# Adjusting the minimum direct gap of Ru2Si3 (P-4c2) by varying the strain along [001] under uniaxial stress

A search was made for the strain along [001] under uniaxial stress at which the minimum direct gap of Ru2Si3 (P-4c2) equals 0.646 eV to within 0.020 eV, using HSE06@PBE as implemented in GPAW 26.7.0. Before the calculations, the structures were relaxed with PBEsol. Calculations are available only at -4.5, -3, -1.5 and 0 %, so the search is confined to these settings.

Starting at −3 %, the calculation gives 0.696 eV. This is too high, and a single run does not show in which direction to move, so a second calculation is made at 0 %. It gives 0.850 eV.

According to a linear estimate from the last two runs, the target lies near −4.0 %. At −4.5 %, the nearest setting available, the calculation yields 0.607 eV. No available setting meets the target of 0.646 eV within the tolerance. It falls between the results of the adjacent settings −4.5 % and −3 %, of which −4.5 % comes closest with 0.607 eV. Linear interpolation between them places the target at roughly −3.8 %.